### Targeting a given elastic constant C12 within crystals that contain thallium

Which of 10 crystals that contain thallium has an elastic constant C12 of 85.8 GPa within 3.0 GPa? To answer this, the elastic constant C12 was calculated candidate by candidate using PBEsol in the unnamed plane-wave code.

The table below lists the mean nearest-neighbour distance of each candidate as known from earlier calculations.

| candidate | structure | mean nearest-neighbour distance (Å) |
|---|---|---|
| Tl2TeS4 | I4/m | 2.59 |
| InTlTe2 | I4/mcm | 3.01 |
| ZnTlAsSe | R3m | 2.51 |
| InTlS2 | P6_3/mmc | 2.77 |
| Ba2TlRuO6 | Fm-3m | 2.17 |
| Tl3BiSe3 | R3m | 2.87 |
| YTlO3 | R32 | 2.22 |
| Tl2CuAgTe4 | I-4 | 2.66 |
| Zr2TlC | P6_3/mmc | 2.50 |
| TlBiS2 | P6_3/mmc | 2.90 |

Within crystals that contain thallium, earlier results link a larger mean nearest-neighbour distance to a lower elastic constant C12 in most cases. The candidates were chosen on this basis.

First, TlBiS2 was calculated. The result is 34.8 GPa. To raise the result, a candidate with a smaller mean nearest-neighbour distance was selected: ZnTlAsSe, with 2.51 Å. It gives 38.2 GPa. The result is too low. The next candidate, Ba2TlRuO6, has a smaller mean nearest-neighbour distance (2.17 Å) and gives 83.8 GPa. The result matches the target of 85.8 GPa within the tolerance, so this is the crystal sought.